In this exercise we ask at which biaxial strain in the (100) plane the mean nearest-neighbour distance of PtSnS4 (P2/m) reaches 2.4236 Å, within 0.0010 Å. We answer it with PBE+D3(BJ) calculations in GPAW 26.7.0. For this exercise, a calculation can be done at -2, -1, 0, +1 and +2 %, but not in between or beyond these values.

The first run, at 0 %, gives 2.4301 Å.

So far the result is too high. Here it helps that stretching a crystal usually moves its atoms apart. Following that, we move to −1 %, which gives 2.4230 Å. That is close enough to the target of 2.4236 Å, and we can stop.